This entry searches 11 crystals of space group Cm for one whose formation energy is -0.6877 eV/atom to within 0.0200 eV/atom. Candidates are calculated one after another with r2SCAN+D3(BJ), using GPAW. The following table lists the candidates with the mean atomic mass of each, taken as known.

```
candidate	mean atomic mass (u)
NbW3SeS7	79.0
Ga2In4TeSe5	93.4
ReMoTe4	132.1
InBi2SbTe6	142.0
Ga3InTe2SeS	86.3
Ta2W2TeSe7	117.5
Ga5InTe6	102.4
Ga5InSe6	78.1
Ga5InS6	54.6
In6Te2Se3S	101.1
In4Te2SeS	103.2
```

Within crystals of space group Cm, previous results suggest that a higher mean atomic mass usually comes with a higher formation energy, so the mean atomic mass serves as a guide. First to be calculated is In4Te2SeS, which comes out at -0.5524 eV/atom. To bring the result down, a crystal with a lower mean atomic mass is needed, and Ga2In4TeSe5, with a mean atomic mass of 93.4 u, gives -0.6053 eV/atom. A linear estimate through the previous two points places the target at a mean atomic mass near 78.1 u. Of the untried candidates, Ga5InSe6 with 78.1 u lies closest and comes out at -0.6764 eV/atom. This meets the target of -0.6877 eV/atom within the tolerance, so this crystal is the match, after three runs.